The question was at which pressure the volume per atom of AlCuPt (I4mm) would be 13.291 Å³, with a tolerance of 0.040 Å³. It was answered by runs with PBEsol in VASP. The runs were restricted to the following settings: 0, 3, 6 and 9 GPa.

The search began at 0 GPa, where the calculation gave 13.422 Å³. The result up to this point was too high. Because pressure lowers the volume per atom, the setting was changed to 3 GPa. This gave 13.201 Å³. The search ended without a matching setting. Between 0 GPa and 3 GPa, which were adjacent, the results bracketed 13.291 Å³ without either lying within the tolerance. The nearest value, 13.201 Å³, belonged to 3 GPa. A straight line through both results crossed 13.291 Å³ near 1.8 GPa.